PBE calculations in VASP 6.6.1 are used to find the biaxial strain in the (0001) plane at which Si4SnC5 (R3m) has a volume per atom of 11.41 Å³, to within 0.02 Å³. The available settings are -1, -0.5, 0, +0.5 and +1 %, and no runs can be made at other values.

The first run, at 0 %, gives 11.61 Å³. Current value: too high. It is known that stretching a crystal usually gives it more volume. This points to −0.5 % as the next setting, and it gives 11.50 Å³.

From a linear estimate, the target lies at about −0.91 %. Running the nearest setting, −1 %: 11.40 Å³. That lies close enough to the target of 11.41 Å³, and the search stops here after three runs.

The table gives every run in the order it was carried out.

```
strain (%)  volume per atom (Å³)
0                          11.61
−0.5                       11.50
−1                         11.40
```